Calculations with PBEsol in VASP are used to find the biaxial strain in its plane at which the band gap of NbBiSe2S2 (single layer) equals 0.433 eV to within 0.030 eV. Within this work, runs are possible at 0, +1.5, +3 and +4.5 % and at no other settings.

A first run is made at 0 % and gives 0.231 eV.

Because the opening run already used the outermost setting and came out too low, the search could move in one direction only. The next run used +1.5 %, with the result 0.421 eV. Here the tolerance is met, and the search stops after two runs in total.